To find which of 10 crystals of the CsCl type has an elastic constant C11 of 47 GPa within 3 GPa, I calculated the elastic constant C11 for one candidate at a time with MACE-MPA-0 in MACE 0.3.16.

From earlier calculations we already know the volume per atom of each candidate:

| candidate | volume per atom (Å³) |
|---|---|
| CaY | 36.4 |
| TiAg | 17.8 |
| LiZr | 18.8 |
| LaZn | 26.7 |
| PtSi | 14.5 |
| TiAu | 17.5 |
| SrHg | 32.8 |
| TiCu | 14.6 |
| MnCd | 17.6 |
| GdMn | 22.1 |

For crystals of the CsCl type, previous results suggest that the volume per atom and the elastic constant C11 tend to move in opposite directions. So a candidate with a larger volume per atom is likely to have a lower elastic constant C11.

Starting with TiCu, the result is 115 GPa.

We are above the target, so I chose LaZn, which has a larger volume per atom (26.7 Å³). The calculation gives 61 GPa.

That is too high, so the next candidate should have a larger volume per atom: SrHg, with 32.8 Å³. It gives 46 GPa.

So this crystal is the one, found after three runs.